# Tuning the Drude plasma energy of ReO3 (ReO3 type) by biaxial strain in the (001) plane

Problem: for ReO3 (ReO3 type), which biaxial strain in the (001) plane brings the Drude plasma energy to 5.846 eV within 0.020 eV? Each trial is a PBEsol calculation in VASP 6.6.1. Only the settings -2.4, -1.2, 0 and +2.4 % can be used for runs.

A first run at 0 % yields 5.718 eV. The value is below the target, but one point gives no direction. A second run at -2.4 % gives 5.965 eV. The last two runs, joined by a straight line, meet the target at about -1.2 %. At -1.2 %, the nearest setting, the result is 5.854 eV. Close enough to 5.846 eV, within the tolerance. Done.